# Steering AlCu5 (P2/m) towards a target lattice parameter c through the share of Cu replaced by Ag

The aim here is to find the share of Cu replaced by Ag at which AlCu5 (P2/m) has a lattice parameter c of 6.84 Å, give or take 0.06 Å, using calculations with EAM in LAMMPS. The calculations can only be run at a fixed set of settings, however: 0, 20, 80 and 100 %.

We begin at 20 %, which yields 6.65 Å.
So far the value is too low, and with a single run there is no telling which direction helps. At 0 %, the second run gives 6.41 Å.
Since the result moved the wrong way, 100 %, on the opposite side, comes next, with 7.06 Å.
If the last two results are joined by a straight line, the target lies at about 66 %. The nearest setting available, 80 %, gives 6.94 Å.
No setting meets the target of 6.84 Å. It lies between the values for the adjacent settings 20 % and 80 %, and both fall outside the tolerance. 80 % comes closest, with 6.94 Å. A simple linear interpolation puts the crossing point at around 59 %.